Which of 11 crystals of three elements has a mean nearest-neighbour distance of 2.516 Å, within 0.030 Å? We calculate the mean nearest-neighbour distance of one candidate at a time with MACE-MPA-0 in MACE 0.3.16. Below, each candidate appears with its known mean atomic mass.

| candidate | structure | mean atomic mass (u) |
|---|---|---|
| WMoSi4 | C2/m | 65 |
| MgFeTe2 | P-4m2 | 84 |
| Hf3GeO8 | Pmmm | 61 |
| TiNbS4 | P-4m2 | 45 |
| MgSiO3 | C2/c | 20 |
| HfMoN2 | P4/mmm | 76 |
| CsMgF3 | cubic perovskite | 43 |
| MgZn2Se3 | Immm | 65 |
| AlGa4As5 | I-4 | 68 |
| Mn2FeGe | F-43m | 60 |
| Cu3Ag3Sn2 | R-3m | 94 |

In earlier results for crystals of three elements, candidates whose mean atomic mass is higher mostly have a mean nearest-neighbour distance that is larger. This guides which one the search tries. CsMgF3 goes first, with a mean nearest-neighbour distance of 2.297 Å. To raise the value, we try Mn2FeGe, with a mean atomic mass of 60 u, which is higher. It returns 2.487 Å. With that, the search finds its crystal and ends.